### Reaching a chosen bulk modulus in TaP (I4_1md) by adjusting the pressure

We determine the pressure at which the bulk modulus of TaP (I4_1md) reaches 220 GPa within 2 GPa, using PET-OMAD-S calculations in UPET. Runs are available at 0, 2, 4 and 8 GPa and at no intermediate values.

The first run, at 0 GPa, gives 202 GPa. With the first run at an extreme setting falling short of the target, the search continues only toward the remaining side. At 4 GPa, the value is 219 GPa. The result agrees with the target of 220 GPa within the tolerance, and the search is complete.